Biaxial strain in the (001) plane required for a target volume per atom in RuO2 (rutile)

Target: a volume per atom of 10.722 Å³ for RuO2 (rutile), to within 0.020 Å³. Variable: biaxial strain in the (001) plane. Calculations: optB88-vdW, CP2K 2026.2. Calculations are available only at -3, -2, -1 and 0 %.

At -2 %, the calculation yields 10.454 Å³. The result is too low. The next setting, -1 %, was taken on the side indicated by the fact that stretching a crystal usually gives it more volume. It gave 10.593 Å³. By a linear estimate from the two latest runs, the target lies at about -0.1 %. The run is made at 0 %, the nearest possible setting, and gives 10.731 Å³. This is within the tolerance of the target, and the search ends.